The task in this exercise is to find the share of Al replaced by Ga that brings the volume per atom of BaAl2O4 (P6_322) to 15.196 Å³, to within 0.060 Å³, using HSE06 as implemented in the unnamed plane-wave code. Calculations are available only at the following settings: 0, 25, 50, 75 and 100 %.

We begin at 75 % and obtain 15.729 Å³. The value is too high, but one result does not show the direction. A second run at 50 % gives 15.441 Å³. A straight line through the last two runs reaches the target at about 29 %. The nearest available setting is 25 %, which gives 15.177 Å³. So 25 % is the answer, giving 15.177 Å³.